At which biaxial strain in the (0001) plane does the minimum direct gap of ScGaN2 (R-3m) reach 2.76 eV? We allow a tolerance of 0.01 eV and find the answer with PW91 calculations in FLEUR. These calculations did not relax the structures themselves. The structures had already been relaxed with PBE. Only the following settings are open to us for calculations: -1, -0.5, 0, +0.5 and +1 %. Any answer must come from one of these.

We begin at 0 %. This first run gives 2.64 eV.

So far the value is too low. To learn which way to move, we need a second point, and we take it at -0.5 %. The result is 2.71 eV.

The last two runs define a straight line, and that line reaches the target near -0.86 %. The closest setting on offer is -1 %. It gives 2.76 eV.

This is close enough to the target of 2.76 eV, so the search ends after three runs.